Goal: find among 11 crystals that contain scandium one with an elastic constant C44 of 177.8 GPa within 5.0 GPa. Candidates are calculated one after another using PET-MAD-S 1.6 in UPET 0.3.1.

The following table gives the formation energy of each candidate. All values come from earlier calculations.

| candidate | formation energy (eV/atom) |
|---|---|
| YSc2In2N5 (R3m) | -1.2490 |
| ScTiN2 (R-3m) | -2.1226 |
| ScIn5N6 (P31m) | -0.4097 |
| Sc2AlGaAs4 (P4/mmm) | -0.7903 |
| YScN2 (P4/mmm) | -2.0180 |
| ScAl4InN6 (P3m1) | -1.3453 |
| ScAuSn (half-Heusler) | -0.8392 |
| YSc2AlN4 (R3m) | -1.8645 |
| Sc4CN3 (Pm-3m) | -1.7410 |
| ScCuTe2 (I-42d) | -0.7605 |
| LiSc2Ga2 (P4/mbm) | -0.5176 |

Among crystals that contain scandium, a higher formation energy mostly goes with a lower elastic constant C44. This is known from earlier results. The search uses it to pick candidates.

First: LiSc2Ga2. Result: 57.4 GPa. Too low. So the next pick has a lower formation energy. YSc2AlN4, with -1.8645 eV/atom, gives 137.6 GPa. That is too low. Next comes a crystal with a lower formation energy: ScTiN2, at -2.1226 eV/atom. It gives 181.2 GPa. This is the crystal the search was for. The search ends.